Which of 13 crystals that contain oxygen has a density of 4.856 g/cm³, within 0.200 g/cm³? The search answers this by calculating one candidate at a time with PBE in CP2K.

For every candidate, the mean atomic mass is already known. It is given in the table below.

```
candidate,structure,mean atomic mass (u)
ScAlIn2O6,P-6m2,39.8
Li2YInO4,I-4m2,35.2
MgZrO3,I4/mcm,32.7
ZnGe2O5,Cmcm,36.3
ZrHfZn2O6,P4/mmm,49.6
HfSi2Ge4SnO16,Cm,37.5
HfTiPb2O6,I4mm,73.7
Mg3SnO4,Pm-3m,32.0
K3AuO,Pm-3m,66.1
LiNb2AgO6,R3,39.7
Sr2HfSnO6,Fm-3m,56.8
BaTa3O6,R3m,77.6
Lu2Y2S3O3,C2,67.2
```

The choice of candidates is guided by earlier results. For crystals that contain oxygen, those with a higher mean atomic mass mostly have a higher density.

HfSi2Ge4SnO16 is calculated first. It gives 6.155 g/cm³. The value is above the target. The next candidate should have a lower mean atomic mass. Mg3SnO4 has 32.0 u, and it gives 4.301 g/cm³. The last two results define a straight line. It reaches the target at a mean atomic mass of about 33.6 u. MgZrO3 is nearest among those left, at 32.7 u, and it gives 4.220 g/cm³. The result for MgZrO3 departs from the expected trend. The mean atomic mass does not account for everything. Further candidates follow. A higher mean atomic mass should raise the result. Candidate ZnGe2O5 (36.3 u) gives 5.324 g/cm³. A linear estimate from the last two results gives a mean atomic mass of about 34.8 u. The closest remaining candidate is Li2YInO4, with 35.2 u. Its result is 4.785 g/cm³. The tolerance is met. The search ends after five runs.